The runs below search for the biaxial strain in the (10-10) plane that gives Al2O3 (R-3c) a minimum direct gap of 5.96 eV, allowing 0.01 eV either way. They were done with PBE in SIESTA 5.4.2. The settings covered by the runs are -2.4, -1.6, -0.8 and 0 %. No other settings can be checked with this data.

The first run, at 0 %, gives 5.87 eV. The search started at one end of the available settings. That first value is too low, so the remaining candidates all lie on one side, and -1.6 % comes next. Its result is 6.04 eV. The last two runs define a straight line that meets the target at about -0.85 %. The nearest setting available is -0.8 %, where the calculation gives 5.96 eV. The result is within the tolerance, so the search stops here.